### SnS2 (CdI2 type): mean nearest-neighbour distance as a function of strain along [1-100] under uniaxial stress

The aim was to find the strain along [1-100] under uniaxial stress at which the mean nearest-neighbour distance of SnS2 (CdI2 type) reached 2.5693 Å, within 0.0020 Å. This was determined by calculations with PBE+D3(BJ) in the unnamed plane-wave code. The calculations were restricted to -3.6, -2.4, -1.2 and 0 %, and no other settings were available.

The initial setting was -2.4 %, for which 2.5540 Å was obtained. The current value was too low, and because stretching a crystal usually moves its atoms apart, the search turned to the side this implied. At 0 % the result was 2.5833 Å.

The last two results, joined by a straight line, pointed to roughly -1.1 %. Since -1.2 % was the nearest available setting, the run was made there, giving 2.5682 Å. This met the target of 2.5693 Å within the tolerance, and no further runs were made.